Target: a minimum direct gap of 1.014 eV ± 0.007 eV for SnO2 (rutile). The setting varied is biaxial strain in the (001) plane, and each run is a PBEsol calculation in VASP. The available settings are limited to -1.5, -1, -0.5 and 0 %.

The search begins at 0 %, which yields 0.877 eV. An undershoot at the very first run, which used the outermost setting, leaves a single direction open. Moving one step in that direction, to -1 %, gives 0.968 eV. Drawing a straight line through the last two results puts the target near -1.51 %. At -1.5 %, the nearest setting available, the value is 1.015 eV. That lies close enough to 1.014 eV, and the search stops after three runs.